For CoSi2 (fluorite), I want the biaxial strain in the (001) plane that puts the density at 5.031 g/cm³, within 0.005 g/cm³. The runs use PBEsol in VASP. I could only run the calculations at -0.8, 0, +0.8 and +1.6 %.

My first run is at -0.8 % and yields 5.129 g/cm³. Because stretching a crystal usually lowers its density and the current value is too high, the next setting to try is 0 %. It gives 5.098 g/cm³. The last two runs, joined by a straight line, point to about +1.73 %. I take +1.6 % as the nearest setting and obtain 5.029 g/cm³. With this, the search is done. The result is within the tolerance, and it took three runs.